Share of Ni replaced by Co needed for a chosen formation energy in Al4Ni3Pt (P4/mmm)

I want the share of Ni replaced by Co at which the formation energy of Al4Ni3Pt (P4/mmm) reaches -0.699 eV/atom, within 0.004 eV/atom. I calculate it with PBE in VASP 6.6.1. I can only run the calculation at 0, 33.3, 66.7 and 100 %.

Starting point 66.7 %. Result: -0.690 eV/atom. The value is too high, and one run gives no direction. Second run at 33.3 %: -0.710 eV/atom. I found no setting within the tolerance. Between the neighbours 33.3 % and 66.7 % the result passes -0.699 eV/atom, at about 52 % if I draw a straight line. The nearer of the two is 66.7 %, with -0.690 eV/atom.